For AlPt (P2_13), we look for the pressure that brings the lattice parameter a to 4.907 Å, allowing a deviation of 0.003 Å, and we do so by running EAM calculations in LAMMPS. The only settings at which we can run the calculation are 0, 1.5, 3 and 6 GPa.

We begin at 1.5 GPa, where the calculation yields 4.949 Å. We know that pressure usually shortens the lattice parameters. With the current value too high, this points us toward 3 GPa, and the run there gives 4.934 Å. A straight line through the last two runs reaches the target at about 5.7 GPa. The nearest available setting is 6 GPa, which gives 4.905 Å. Since this is within the tolerance of the target, the search ends at this point.